# Screening crystals that contain chromium for a chosen elastic constant C33

The task: among 10 crystals that contain chromium, find one with an elastic constant C33 of 337.46 GPa, give or take 20.00 GPa. Each candidate is calculated separately with PET-OMat-S, using UPET 0.3.1.

From earlier calculations we already know the formation energy of every candidate:

| candidate | structure | formation energy (eV/atom) |
|---|---|---|
| CrMoCN | R3m | −0.141 |
| VCr4N5 | R-3m | −0.561 |
| Ta2CrWN2 | P4mm | −0.754 |
| VCrSiC | R3m | −0.319 |
| HfTi3CrN5 | I4mm | −1.508 |
| V2CrWN2 | P4mm | −0.665 |
| CrAgSe2 | R-3m | −0.297 |
| CrCdS2 | R3m | −0.440 |
| Zn2CrAu | P4/mmm | 0.028 |
| TaCr2CN2 | P3m1 | −0.496 |

This trend holds for crystals that contain chromium in earlier results: a higher formation energy mostly comes with a lower elastic constant C33. It helps us decide which candidate to try.

Starting with CrAgSe2, we get 83.60 GPa. Being below the target, the result points to a lower formation energy. For Ta2CrWN2 (formation energy −0.754 eV/atom), the calculation gave 502.82 GPa. The last two results define a straight line that meets the target at a formation energy of around −0.574 eV/atom. The nearest remaining crystal is VCr4N5 (−0.561 eV/atom), which gives 343.33 GPa. So this crystal is the one we were looking for.